Search for a target bulk modulus among crystals of space group Pm-3m

To find which of 9 crystals of space group Pm-3m reaches a bulk modulus of 156.4 GPa to within 7.0 GPa, candidates were calculated in turn using PET-OMat-S as implemented in UPET.

The candidates and their mean nearest-neighbour distance, as known from earlier calculations, are set out below.

| candidate | mean nearest-neighbour distance (Å) |
|---|---|
| Ni3AgN | 2.0679 |
| Pb4Te3S | 3.2260 |
| Ca3AsBr3 | 2.9820 |
| Mg4N | 2.3879 |
| Co3NiH4 | 1.8530 |
| Hf3VN4 | 2.2357 |
| Y3TlC | 2.6636 |
| MnIr3N | 2.2121 |
| Ho3YN4 | 2.4413 |

Among crystals of space group Pm-3m, a larger mean nearest-neighbour distance has in earlier results mostly gone with a lower bulk modulus, which served as a guide in choosing the next candidate.

The first candidate is Y3TlC, whose bulk modulus comes out as 75.7 GPa. Too low a value calls for a smaller mean nearest-neighbour distance, so Hf3VN4, with 2.2357 Å, follows and gives 255.7 GPa. The straight line connecting the two most recent results reaches the target at a mean nearest-neighbour distance of about 2.4718 Å, so Ho3YN4, with 2.4413 Å, is calculated next. It gives 157.3 GPa. Its result meets the target of 156.4 GPa within the tolerance, which identifies it as the crystal sought.